### Finding the biaxial strain in the (100) plane that gives TiSi (Cmmm) the wanted density

For TiSi (Cmmm), I'm looking for the biaxial strain in the (100) plane that gives a density of 4.43 g/cm³ ± 0.01 g/cm³, using PET-OMAD-S in UPET. The runs are limited to the following settings: -2.4, -1.2, 0, +1.2 and +2.4 %.

Starting point 0 %, result 4.47 g/cm³. Stretching a crystal usually lowers its density. Given that the value is too high, +1.2 % is the sensible next setting, and it gives 4.43 g/cm³. That is within the tolerance, so the search stops here.